## Setting the share of S replaced by Se so that FeS2 (Pnnm) has the required lattice parameter c

Problem: at which share of S replaced by Se does the lattice parameter c of FeS2 (Pnnm) reach 3.51 Å, to within 0.01 Å? This is answered by calculations with PBE in Quantum ESPRESSO. Calculations can only be run at the following settings: 0, 25, 50, 75 and 100 %.

The first run, at 0 %, gives 3.39 Å.
Since the first run was already at an end of the range and came out too low, all remaining settings lie on one side. 25 % is next and gives 3.44 Å.
A linear estimate from the last two runs puts the target near 60 %. We take the closest setting, 50 %, and obtain 3.49 Å.
The step was in the correct direction yet fell short, so we move further, to 100 %, and obtain 3.60 Å.
The results at 50 % and 100 % bracket the target. At 75 %, between them, we obtain 3.55 Å.
Between the neighbouring settings 50 % and 75 % the result passes 3.51 Å, but neither comes within the tolerance. The best available is 50 %, giving 3.49 Å. Drawing a straight line between the two results, the target would be reached at about 58 %.